The aim is to find, among 11 crystals that contain tantalum, one with a formation energy of -0.9886 eV/atom, within a tolerance of 0.1000 eV/atom. The calculations use SevenNet-l3i5 in SevenNet and are done one candidate at a time.

Earlier calculations give the mean nearest-neighbour distance for every candidate, as shown in the following table.

```
candidate           mean nearest-neighbour distance (Å)
Ta3VC4 (Cmmm)                                    2.1932
TaNbP2 (Cm)                                      2.5339
SrLi2TaNbO7 (Cmmm)                               2.0543
LaYTaNbO8 (P2)                                   2.0080
Ca2TaBiO6 (I4/m)                                 2.1269
LiTa2CuO6 (R3)                                   1.9775
Ta2W3 (R-3m)                                     2.7731
ScTaO4 (P2/c)                                    1.9681
YTaO4 (Cmmm)                                     2.0403
TaB2 (P6/mmm)                                    2.0098
ScTaFeCo (P4mm)                                  2.6256
```

In earlier results for crystals that contain tantalum, the formation energy was mostly higher when the mean nearest-neighbour distance was larger. The next candidate is chosen with this in mind.

The first candidate is Ta2W3, whose formation energy comes out at -0.1535 eV/atom. Since the result exceeds the target, the next choice is TaNbP2, whose mean nearest-neighbour distance of 2.5339 Å is smaller. It yields -0.9725 eV/atom. So this is the crystal that was looked for, and no further candidates need to be checked.